On the transverse speed of sound of crystals that contain ruthenium and the search for a target value

The aim is to find, among 9 crystals that contain ruthenium, a crystal whose transverse speed of sound equals 2.23 km/s to within 0.05 km/s. Candidates are evaluated successively by SevenNet-0 calculations with SevenNet.

The following table gives the mean nearest-neighbour distance of the candidates, taken from previous calculations.

| candidate | structure | mean nearest-neighbour distance (Å) |
|---|---|---|
| Ca2HfRuO6 | C2/m | 2.09 |
| NiRu2 | P-3m1 | 2.61 |
| NiPtIrRu | Pmmm | 2.66 |
| CaRuO3 | cubic perovskite | 2.13 |
| VNiRu2Si2 | Pmc2_1 | 2.44 |
| BaSrTiRuO6 | P4/mmm | 2.15 |
| ScAl2RuO6 | R3 | 1.93 |
| Sr2RuPbO6 | P4/mmm | 2.20 |
| HfTiTaRuO8 | P-1 | 1.99 |

Within crystals that contain ruthenium, a larger mean nearest-neighbour distance has mostly been found together with a lower transverse speed of sound in previous results, and this observation informs which candidate is examined next. We begin with BaSrTiRuO6, for which the transverse speed of sound comes out as 3.45 km/s. The result being too high, the search proceeds to NiRu2, whose mean nearest-neighbour distance of 2.61 Å is larger. It returns 1.78 km/s. From a straight line through the last two results, a mean nearest-neighbour distance of about 2.49 Å is expected to meet the target. The remaining candidate nearest to this is VNiRu2Si2, at 2.44 Å, giving 2.33 km/s. The search ends without a crystal meeting the target of 2.23 km/s. Given the computed values and the selection rule, a suitable crystal should have a mean nearest-neighbour distance in the range 2.44 Å to 2.61 Å, yet no untried candidate lies in that range. The nearest value, 2.33 km/s, was obtained for VNiRu2Si2.